I looked for the strain along [001] under uniaxial stress that brings the mean nearest-neighbour distance of In5As2P3 (Cm) to 2.5715 Å, within 0.0006 Å, using r2SCAN in the unnamed code. Keep in mind that runs are only possible at -1.5, -1, -0.5 and 0 %, so the answer has to be one of those settings.

The first run, at 0 %, gives 2.5753 Å.

As the value is too high and stretching a crystal usually moves its atoms apart, the search shifts to -0.5 %. That run gave 2.5719 Å. This one is inside the tolerance, which ends the search.